The aim is a uniaxial stress of -5.54 GPa for ZrHfCo4Si4 (Cmmm), with a tolerance of 0.50 GPa. The required strain along [010] under uniaxial stress is located by a series of MACE-MPA-0 calculations in MACE 0.3.16. The settings considered here are restricted to -3, -1.5, +1.5 and +3 %.

A first calculation at +3 % gives 5.17 GPa. It is known that more stretching needs more tensile stress. With the current value too high, the calculation was therefore repeated at +1.5 %, which yielded 2.62 GPa. A straight line through the last two runs reaches the target at about -3.3 %. The nearest available setting, -3 %, gives -5.47 GPa. With this value, the target of -5.54 GPa is met within the tolerance, so the search was ended after three runs.